## Fermi velocity across crystals of space group I-4m2: locating a target value

The candidates are 15 crystals of space group I-4m2, and the target is a Fermi velocity of 10.16 ×10⁵ m/s, within 0.30 ×10⁵ m/s. Calculations with PBEsol in the unnamed plane-wave code treat them one at a time. Values of the volume per atom, known from earlier calculations, are given for each candidate in the table below.

```json
[
  {"candidate": "AlCu2Pt", "volume per atom (Å³)": 12.857},
  {"candidate": "CoNiCuMo", "volume per atom (Å³)": 11.620},
  {"candidate": "PdPtGe", "volume per atom (Å³)": 16.249},
  {"candidate": "TiAlAgRu", "volume per atom (Å³)": 14.831},
  {"candidate": "TiAl2Ir", "volume per atom (Å³)": 14.530},
  {"candidate": "TiCuAgRu", "volume per atom (Å³)": 13.952},
  {"candidate": "NiPtSi", "volume per atom (Å³)": 13.727},
  {"candidate": "ZnGaCuIr", "volume per atom (Å³)": 13.144},
  {"candidate": "TiAgRu2", "volume per atom (Å³)": 14.428},
  {"candidate": "InGe", "volume per atom (Å³)": 22.117},
  {"candidate": "Cu2PtRh", "volume per atom (Å³)": 12.970},
  {"candidate": "TaAl2Ru", "volume per atom (Å³)": 14.958},
  {"candidate": "TiGe", "volume per atom (Å³)": 16.546},
  {"candidate": "SnSb", "volume per atom (Å³)": 27.679},
  {"candidate": "PdPtSi", "volume per atom (Å³)": 15.152}
]
```

The choice is guided by earlier results for crystals of space group I-4m2: in these, a larger volume per atom mostly comes with a higher Fermi velocity.

1. The search opens with Cu2PtRh, at 1.95 ×10⁵ m/s.
2. Since the result falls short of the target, the next choice is InGe, whose volume per atom of 22.117 Å³ is larger. It yields 10.34 ×10⁵ m/s.

This is the crystal sought, and the search ends.